Matching a desired minimum direct gap within a set of crystals that contain indium

Among 9 crystals that contain indium, one with a minimum direct gap of 1.98 eV (tolerance 0.05 eV) is sought. Candidates are calculated one after the other with r2SCAN in VASP. The table below gives the volume per atom of the candidates, as obtained in earlier calculations.

```
candidate,structure,volume per atom (Å³)
LiInSe2,I4_1/amd,21.93
AlIn2AsN4,Pm,14.11
Ga2InAs3,P6_3mc,24.66
Ga2InP3,P6_3mc,22.03
Al2InSb3,Imm2,31.27
Y2AlInN4,P2/m,12.57
Zn2GaIn3O8,R-3m,12.18
Sc3AlInN5,Imm2,11.13
AlIn3N4,Cm,14.20
```

Among crystals that contain indium, a larger volume per atom has mostly gone together with a smaller minimum direct gap in earlier results. The search uses this as a guide. We start with Ga2InP3, which gives 1.29 eV. This is too low, so a crystal with a smaller volume per atom is next: AlIn2AsN4, whose volume per atom is 14.11 Å³. It gives 0.76 eV. The step to AlIn2AsN4 increased the distance to the target. Clearly the volume per atom does not account for everything, so we continue. To bring the value up, we go to a smaller volume per atom. The candidate Zn2GaIn3O8, at 12.18 Å³, gives 2.06 eV. Following a straight line through the last two results, the target should lie near a volume per atom of 12.30 Å³. The closest remaining candidate, Y2AlInN4 at 12.57 Å³, gives 2.00 eV. This is the crystal that was looked for, so the search ends here.